# Choosing the pressure that gives LaScO3 (P-6m2) its target lattice parameter a

Find the pressure that brings the lattice parameter a of LaScO3 (P-6m2) to 6.029 Å within 0.006 Å. Calculations use PET-OMAD-S in UPET. We may carry out runs at 0, 1.5, 3 and 6 GPa and at no intermediate or additional settings.

Starting at 0 GPa, the calculation gives 6.046 Å. The current result is too high. Given that pressure usually shortens the lattice parameters, 3 GPa is the sensible next choice, and it yields 5.986 Å.

A straight line through the two latest results meets the target near 0.9 GPa, so the next run is at 1.5 GPa: 6.017 Å. Between the neighbouring settings 0 GPa and 1.5 GPa the result passes 6.029 Å, but neither comes within the tolerance. The best available is 1.5 GPa, giving 6.017 Å. Drawing a straight line between the two results, the target would be reached at about 0.9 GPa.